In this section I try to find which of 12 crystals that contain magnesium has a minimum direct gap of 3.01 eV to within 0.10 eV, calculating the minimum direct gap of one candidate after another with PBE in SIESTA. Earlier calculations provide the formation energy of all the candidates, and these values are collected in the following table.

| candidate | formation energy (eV/atom) |
|---|---|
| MgZnTe2 (P3m1) | −0.6013 |
| MgZnGe2O6 (Cm) | −1.7966 |
| Mg2TiGeO6 (R3) | −2.5289 |
| Mg3HgTe4 (R3m) | −0.7072 |
| CaMg2Bi2 (P-3m1) | −0.5528 |
| MgZn2CdS4 (Pm) | −0.9373 |
| MgZn5O6 (Cm) | −1.7914 |
| MgZnO2 (P-6m2) | −2.0604 |
| LaMgScO4 (I4mm) | −3.0234 |
| CaMg7Si4 (P-43m) | −0.1802 |
| LaMgAlO4 (I4mm) | −2.4764 |
| MgCd2O3 (Cmc2_1) | −1.6910 |

Among crystals that contain magnesium, previous results suggest that when the formation energy is higher, the minimum direct gap is mostly smaller, so this relation was used to select candidates.

The first candidate is MgZn5O6, whose minimum direct gap comes out as 1.23 eV.

As this is too low, a crystal with a lower formation energy was needed, so LaMgScO4 (formation energy of −3.0234 eV/atom) came next and gave 2.96 eV.

This is close enough to the target of 3.01 eV, so this crystal is the one that was sought, found after two runs.